I want the biaxial strain in the (110) plane that brings the in-plane stress of Ba2LuCu3O6 (P4/mmm) to 1.402 GPa, within 0.400 GPa, and I find it through PET-OMat-S calculations in UPET 0.3.1. In this workflow I am limited to the settings -2, -1, +1 and +2 %.

I start at -2 %, which gives -3.858 GPa. At this point the result was too low. It is known that more stretching needs more tensile stress, so the next run used +1 % and gave 1.673 GPa. The search is complete after two runs, as the result falls within the tolerance.